**WP (Pnma): mean nearest-neighbour distance as controlled by biaxial strain in the (001) plane**

The aim is to find the biaxial strain in the (001) plane at which WP (Pnma) has a mean nearest-neighbour distance of 2.485 Å (tolerance 0.001 Å). Calculations were run with PBE in VASP 6.6.1. The available settings are limited to 0, +0.75, +1.5 and +2.25 %.

At +1.5 %, the starting point, the result is 2.482 Å. It is known that stretching a crystal usually moves its atoms apart. As the value at this point was too low, +2.25 % was chosen next and returned 2.485 Å. The result falls within the tolerance, which completes the search.